Among 12 crystals of four elements, we look for one whose maximum zone-centre phonon frequency without LO shift is 277.52 cm⁻¹, to within 30.00 cm⁻¹. Each candidate is calculated in turn with SevenNet-0, using SevenNet.

We begin from the mean nearest-neighbour distance of the candidates, available from earlier calculations and listed below.

```
candidate   structure  mean nearest-neighbour distance (Å)
TiNiSi2Ge2       F222                                 2.62
HfW2MoN2         P4mm                                 2.14
HfSiSn2O8        Pmmm                                 1.97
ErAlP2O8        I-4m2                                 1.66
HfTiPb2Se6       Pmm2                                 2.58
KScHf2O6        I-42m                                 2.16
TaNbAg2O6         R-3                                 2.10
AlGa2Cu3O6       C2/m                                 1.90
Cd4TeSeS2        Pmmm                                 2.83
Lu2ScAlO6        I4/m                                 1.97
Mg2TaAlO6       Fm-3m                                 2.04
TiVWN3           P3m1                                 2.10
```

The choice is guided by what earlier results show for crystals of four elements: a larger mean nearest-neighbour distance usually comes with a lower maximum zone-centre phonon frequency without LO shift.

1. First we calculate Lu2ScAlO6, which gives 807.09 cm⁻¹.
2. Too high. Following the rule of thumb, we choose TiNiSi2Ge2, whose mean nearest-neighbour distance of 2.62 Å is larger, and find 273.22 cm⁻¹.

With this, the crystal that matches the target of 277.52 cm⁻¹ has been found.